### Pressure needed for a chosen density in MoSi2 (I4/mmm)

Which pressure brings the density of MoSi2 (I4/mmm) to 6.42 g/cm³? We accept results within 0.01 g/cm³. Each run is done with GPAW at the r2SCAN level. Only the settings 0, 2.5, 5 and 7.5 GPa are available for runs.

We start at 2.5 GPa. The result is 6.35 g/cm³. The last result is too low. The relevant physics is that pressure raises the density. 5 GPa lies on the side this suggests. Its result is 6.42 g/cm³. This matches 6.42 g/cm³ within the tolerance. No further runs are needed.